I searched for the biaxial strain in the (100) plane at which the calculated volume per atom of MgZn4O5 (I-4m2) equals 12.4 Å³ within 0.1 Å³. All runs used SevenNet-0 in SevenNet 0.13.0. I could run the calculations only at the following settings: -4.5, -3, -1.5 and 0 %.

The first run, at -1.5 %, gave 12.2 Å³. It is known that stretching a crystal usually gives it more volume. Because the current value was too low, this pointed to 0 % as the next setting, and the run there gave 12.4 Å³. This is within the tolerance, so the search ended there after two runs.